### Picking one of the crystals that contain aluminium by its band gap

The question was which of 12 crystals that contain aluminium had a band gap of 2.283 eV, within 0.100 eV. We calculated the band gap one candidate at a time, with HSE06 in VASP. We did not relax the structures here. That had been done earlier with PBEsol.

The mean atomic mass did not need calculating. It was known for all candidates, as follows.

| candidate | mean atomic mass (u) |
|---|---|
| Al2Ga2Sb3As (Cm) | 79.20 |
| AlIn3SbAs3 (Pmm2) | 89.75 |
| YAl2InN4 (P3m1) | 39.21 |
| ScAl5N6 (C2/m) | 21.99 |
| AlGa2N3 (P6_3mc) | 34.74 |
| YSc2Al3N6 (C2/m) | 28.65 |
| GaAlP2 (Cm) | 39.66 |
| Al3Ga3Sb2As2P2 (Pc) | 62.12 |
| Sc3AlN4 (P4/mmm) | 27.23 |
| AlGaSe3 (Cc) | 66.72 |
| Al2In2Bi3P (Pmm2) | 117.69 |
| Sc2Al2GaInN6 (P1) | 34.37 |

We relied on a trend seen in crystals that contain aluminium. Where the mean atomic mass was higher, the band gap was mostly smaller. The next candidate was picked on that basis.

1. First came ScAl5N6. Its band gap was 3.986 eV.
2. This was too high. We picked Al3Ga3Sb2As2P2, with a higher mean atomic mass of 62.12 u. The result was 0.865 eV.
3. A linear estimate placed the target at a mean atomic mass of about 43.89 u. Among the remaining crystals, GaAlP2 was closest at 39.66 u. It came out at 2.280 eV.

GaAlP2 met the target with 2.280 eV. We stopped after three runs.